Task: determine the biaxial strain in the (0001) plane for which the minimum direct gap of YSc2InN4 (R3m) equals 1.892 eV to within 0.020 eV, using r2SCAN calculations in VASP. The geometries used here come from relaxations with PBEsol. The available settings are -3.6, -2.4, -1.2 and 0 %. Runs cannot be performed anywhere else.

The first run, at 0 %, gives 1.954 eV.
The first run, at the outermost setting, gave a value that is too high. With that, the search can only move in one direction. Next comes -1.2 %, with a result of 1.857 eV.
No setting meets the tolerance. The neighbouring settings -1.2 % and 0 % give results either side of the target of 1.892 eV, but neither lies close enough. The nearer is -1.2 %, with 1.857 eV, and a straight line between the two results reaches 1.892 eV at about -0.8 %.